### Adjusting the biaxial strain in the (001) plane to obtain a chosen minimum optical phonon frequency for MgZnS2 (P-4m2)

To find out at which biaxial strain in the (001) plane the minimum optical phonon frequency of MgZnS2 (P-4m2) equals 93.3 cm⁻¹ to within 0.7 cm⁻¹, a series of PBEsol calculations was run in SIESTA. Only the settings -0.75, 0, +0.75 and +1.5 % were available for the runs.

I started with a run at 0 %, which gives 95.3 cm⁻¹. This value is higher than the target, and to find out which way to go a second run was made at +1.5 %, which gives 104.4 cm⁻¹. Because the last step was in the wrong direction, -0.75 %, on the opposite side, was tried next, and it gives 91.7 cm⁻¹. Neither -0.75 % nor 0 % meets the tolerance, although the target of 93.3 cm⁻¹ lies between their results and the two settings are neighbours. The closest result is 91.7 cm⁻¹, from -0.75 %. Drawing a straight line between both results gives about -0.42 % for the target.

Every run described in this section appears in the table below, ordered from first to last.

| strain (%) | min. optical phonon at Γ (cm⁻¹) |
|---|---|
| 0 | 95.3 |
| 1.5 | 104.4 |
| -0.75 | 91.7 |